For HfTeSe (single layer), we ask which biaxial strain in its plane gives a density of states near the Fermi level of 0.206 states/eV per atom, with a tolerance of 0.006 states/eV per atom, and answer it with PBEsol runs in FLEUR MaX-R8.1. Runs can be performed at -1, 0, +1 and +2 %, but not at any intermediate setting.

The first calculation, at 0 %, yields 0.245 states/eV per atom.

The value is above the target. A second run at -1 % is needed to find the direction, and gives 0.275 states/eV per atom.

By a linear estimate the target lies near +1.3 %. The nearest setting we can use is +1 %, which gives 0.207 states/eV per atom.

This matches the target of 0.206 states/eV per atom within the tolerance, so the search ends.